## Which of the films that contain gallium has the wanted ionisation energy: work so far

This search covers 9 films that contain gallium. The aim is an ionisation energy of 5.7 eV, with a tolerance of 0.1 eV, and the ionisation energy is computed with r2SCAN in VASP 6.6.1 for one candidate at a time.

The table below lists the mean nearest-neighbour distance of each candidate, taken from earlier calculations.

| candidate | crystal structure | film | mean nearest-neighbour distance (Å) |
|---|---|---|---|
| GaInSb2(11-20) | R3m | 6.8 Å | 2.70 |
| Al2GaInN4(010) | Cm | 6.5 Å | 1.87 |
| LiGaO2(100) | Pna2_1 | 8.1 Å | 1.81 |
| Ga3In2As5(010) | Cm | 8.2 Å | 2.48 |
| Al3Ga2P5(010) | Cm | 7.7 Å | 2.33 |
| Al2Ga3SbAs3N3(10-10) | P31m | 5.1 Å | 2.08 |
| Al2GaAsP2(010) | Imm2 | 7.8 Å | 2.35 |
| Ga2InSbAs2(11-20) | P3m1 | 8.5 Å | 2.52 |
| Ga3In2SbAs4(11-20) | R3m | 4.2 Å | 2.46 |

We let earlier results guide the search. For films that contain gallium, those with a larger mean nearest-neighbour distance have mostly shown a lower ionisation energy.

1. A first run for Al2Ga3SbAs3N3(10-10) yields 4.6 eV.
2. That is too low, so the next candidate should have a smaller mean nearest-neighbour distance. We chose LiGaO2(100), whose mean nearest-neighbour distance is 1.81 Å, and it gives 5.9 eV.
3. The last two results define a straight line that reaches the target at a mean nearest-neighbour distance of about 1.85 Å. Among those left, Al2GaInN4(010) is closest (1.87 Å), and its result is 5.7 eV.

Al2GaInN4(010) gives 5.7 eV, which meets the target, so the search is complete after three runs.